Finding the pressure at which Co2CuPtO4 (P2/c) reaches a chosen density

Problem: at which pressure does the density of Co2CuPtO4 (P2/c) reach 9.338 g/cm³, within 0.010 g/cm³? We answer this with r2SCAN calculations in VASP 6.6.1. Calculations are available only at the following settings: 0, 2, 4 and 6 GPa.

Starting at 0 GPa, the calculation yields 9.090 g/cm³. So far the result is too low. We know that pressure raises the density. Following that, the next run uses 2 GPa and yields 9.172 g/cm³. Fitting a straight line to the last two results puts the target at roughly 6.0 GPa. Running at 6 GPa, the nearest setting, gives 9.331 g/cm³. Here the result meets the target within the tolerance, and the search is complete after three runs.